### On the biaxial strain in the (0001) plane at which GaInS2 (R3m) attains a set maximum zone-centre phonon frequency without LO shift

At which biaxial strain in the (0001) plane does the maximum zone-centre phonon frequency without LO shift of GaInS2 (R3m) come to 336.23 cm⁻¹, within 1.00 cm⁻¹? Calculations with PBE+D3(BJ), run in GPAW, are used to answer this. No settings other than -2, -1, 0, +1 and +2 % are available for runs.

A first run at 0 % gives 329.36 cm⁻¹. The result falls short of the target. To learn the direction, a second run is made at +1 %. It gives 322.34 cm⁻¹. The last two runs, joined by a straight line, point to about -1.0 %. At -1 %, the nearest available, 336.24 cm⁻¹ is obtained. The target of 336.23 cm⁻¹ is met within the tolerance. The search is complete after three runs.